### Formation energy among crystals of space group P3m1 that contain carbon

We have 16 crystals of space group P3m1 that contain carbon. We want one whose formation energy is 0.2417 eV/atom, give or take 0.0600 eV/atom. Candidates are calculated one by one with PBEsol in GPAW. Below is the volume per atom for each candidate. These values come from earlier calculations.

<table>
<tr><th>candidate</th><th>volume per atom (Å³)</th></tr>
<tr><td>Ti2CrSiC4</td><td>11.6</td></tr>
<tr><td>TaV2SiC2</td><td>11.2</td></tr>
<tr><td>TiTaC</td><td>13.2</td></tr>
<tr><td>TaVC</td><td>12.2</td></tr>
<tr><td>Si3PbC4</td><td>12.1</td></tr>
<tr><td>TaNbWC3</td><td>10.7</td></tr>
<tr><td>Si4Sn5C7</td><td>14.6</td></tr>
<tr><td>HfNbW4C6</td><td>10.7</td></tr>
<tr><td>Si4PbC5</td><td>11.7</td></tr>
<tr><td>TiTa2V5C4</td><td>11.7</td></tr>
<tr><td>HfTaSnC</td><td>19.0</td></tr>
<tr><td>HfSi7C8</td><td>11.0</td></tr>
<tr><td>NbSi7C8</td><td>10.8</td></tr>
<tr><td>Si4SnC</td><td>18.4</td></tr>
<tr><td>ZrSi7Ge4C4</td><td>14.8</td></tr>
<tr><td>Ge2SnPb5C4</td><td>21.2</td></tr>
</table>

Earlier work on crystals of space group P3m1 that contain carbon helps here. In those crystals, the formation energy mostly rises as the volume per atom rises. So we pick candidates accordingly.

We begin with Ti2CrSiC4. It gives 0.0508 eV/atom.

That is too low. So we pick a crystal with a larger volume per atom: TiTaC, whose volume per atom is 13.2 Å³. It gives -0.6354 eV/atom.

So TiTaC moved us away from the target. The rule of thumb fails here, and the volume per atom is not the whole story. The search goes on. A larger volume per atom should bring the value up. So we try HfTaSnC, at 19.0 Å³. The result is 0.5514 eV/atom.

Drawing a straight line through the last two results suggests a volume per atom of about 17.5 Å³. Next is Si4SnC, which comes nearest with 18.4 Å³. It returns 0.4566 eV/atom.

That is too high. So we pick a crystal with a smaller volume per atom: ZrSi7Ge4C4, whose volume per atom is 14.8 Å³. It gives 0.2226 eV/atom.

That matches 0.2417 eV/atom. The search ends after five runs.